# Locating a desired density among crystals that contain titanium

Which of 14 crystals that contain titanium has a density of 6.113 g/cm³, within 0.080 g/cm³? Candidates were calculated one after another with PBE in VASP 6.6.1. Known values of the mean atomic mass for all candidates are given in the following table.

```json
[
  {"candidate": "Ca2TiMoO6", "structure": "I4/m", "mean atomic mass (u)": 32.00},
  {"candidate": "ZrTiNi2O6", "structure": "R3", "mean atomic mass (u)": 35.25},
  {"candidate": "Ba4ZrTiSn2O12", "structure": "I4/mmm", "mean atomic mass (u)": 55.89},
  {"candidate": "TiAl2PbO6", "structure": "P4/mmm", "mean atomic mass (u)": 40.50},
  {"candidate": "CaTiSeO2", "structure": "P4/mmm", "mean atomic mass (u)": 39.78},
  {"candidate": "TiRuCN", "structure": "R3m", "mean atomic mass (u)": 43.74},
  {"candidate": "ZrTi2PtSi4", "structure": "Pm", "mean atomic mass (u)": 61.80},
  {"candidate": "ZrTi2MoO8", "structure": "C222", "mean atomic mass (u)": 34.24},
  {"candidate": "TiMn2B6", "structure": "R-3m", "mean atomic mass (u)": 24.73},
  {"candidate": "LaTi2AgO6", "structure": "P4/mmm", "mean atomic mass (u)": 43.85},
  {"candidate": "TiVGa5", "structure": "Pmc2_1", "mean atomic mass (u)": 63.92},
  {"candidate": "ZrTiGeO6", "structure": "P3m1", "mean atomic mass (u)": 34.19},
  {"candidate": "Ti2AgSbO6", "structure": "R3", "mean atomic mass (u)": 42.14},
  {"candidate": "TiGeO4", "structure": "P-4m2", "mean atomic mass (u)": 30.75}
]
```

Earlier results for crystals that contain titanium show that those with a higher mean atomic mass mostly have a higher density, and this trend guided the choice of candidates.

The first candidate, ZrTi2MoO8, gives a density of 4.453 g/cm³.

The result falls short of the target. Moving to a higher mean atomic mass, we calculated ZrTi2PtSi4 (61.80 u) and obtained 6.567 g/cm³.

Following the linear estimate of about 55.88 u for the mean atomic mass, the next candidate was Ba4ZrTiSn2O12 (55.89 u), which yields 6.451 g/cm³.

Assuming a linear relation between the last two points, the target corresponds to a mean atomic mass of roughly 38.67 u. Among the candidates left, CaTiSeO2 is closest at 39.78 u, and it yields 4.088 g/cm³.

Next, LaTi2AgO6 was chosen for its higher mean atomic mass of 43.85 u, since the previous value was too low. It yields 6.074 g/cm³.

No other candidates were needed, because this crystal meets the target of 6.113 g/cm³ within the tolerance.